# Searching crystals of space group P-3m1 that contain platinum for a given Fermi velocity

Which of 9 crystals of space group P-3m1 that contain platinum has a Fermi velocity of 8.17 ×10⁵ m/s, within 0.20 ×10⁵ m/s? The Fermi velocity is calculated with PBEsol in FLEUR, one candidate at a time. The crystal structures were relaxed beforehand with PBE. The search is guided by the mean atomic mass, which is known for all candidates:

\begin{tabular}{lr}
\hline
candidate & mean atomic mass (u) \\
\hline
NiPtTe2 & 127 \\
MnPtTe2 & 126 \\
ZnPtSn2 & 124 \\
PdPt & 151 \\
Cu2Pt & 107 \\
PdPtTe2 & 139 \\
ZnPtGe2 & 101 \\
CoPtTe2 & 127 \\
ZnGa2Pt & 100 \\
\hline
\end{tabular}

For crystals of space group P-3m1 that contain platinum, earlier results suggest that a higher mean atomic mass usually comes with a lower Fermi velocity, so the choice follows that trend.

The search begins with CoPtTe2, and the result is 4.03 ×10⁵ m/s.

This is too low, so a crystal with a lower mean atomic mass is taken next: ZnGa2Pt, with 100 u. It gives 8.27 ×10⁵ m/s.

Since this value is within the tolerance of the target, the crystal is the one sought, found after two runs.